I sought the biaxial strain in the (001) plane at which the band gap of SrCaTaGaO6 (I-4) comes to 5.395 eV with a tolerance of 0.006 eV, running mBJ calculations in VASP 6.6.1 at several settings. I did not relax the structures with the method used for the properties but beforehand, with r2SCAN. The available data are limited to the settings 0, +1.2, +2.4 and +3.6 %.

The first run, at 0 %, gives 5.452 eV. I began at one end of the range of settings, and the result there was too high. All remaining candidates lie on the opposite side, so the second run uses +1.2 %. It gives 5.406 eV. The direction was right, the distance too small. Going on to +2.4 %, I find 5.375 eV. Since the results for +1.2 % and +2.4 % enclose the target of 5.395 eV and no setting lies between these two, the search cannot go further, although neither result is within the tolerance. A linear estimate puts the target at about +1.6 %. The best available setting is +1.2 %, with 5.406 eV.